## Searching crystals of space group P3m1 for a wanted shear modulus

Among 10 crystals of space group P3m1, we look for a shear modulus of 14 GPa. A deviation of up to 1 GPa is accepted. Candidates are calculated one by one with PBE+D3(BJ), using CP2K.

We already know the formation energy of every candidate from earlier calculations. Here they are.

| candidate | formation energy (eV/atom) |
|---|---|
| Cd2HgSeS2 | -0.4842 |
| LaInTe3 | -0.8482 |
| ZnHgSe2 | -0.3833 |
| In3AsP2 | -0.2059 |
| AlInSbP | -0.1908 |
| Sn2SeS3 | -0.4192 |
| Ge3C | 0.5444 |
| Cd2AsCl | -0.3518 |
| InAlSb2 | -0.0532 |
| AlInBi2 | 0.1254 |

Among crystals of space group P3m1, earlier results link formation energy and shear modulus: those with a higher formation energy mostly have a higher shear modulus. This helps us pick.

1. We calculate Sn2SeS3 first. It gives 23 GPa.
2. This is too high. So the next crystal should have a lower formation energy. We take LaInTe3, with formation energy -0.8482 eV/atom. It gives 11 GPa.
3. Below the target. Next candidate: Cd2HgSeS2, with a higher formation energy of -0.4842 eV/atom. Result: 14 GPa.

So the search ends with this crystal, close enough to 14 GPa.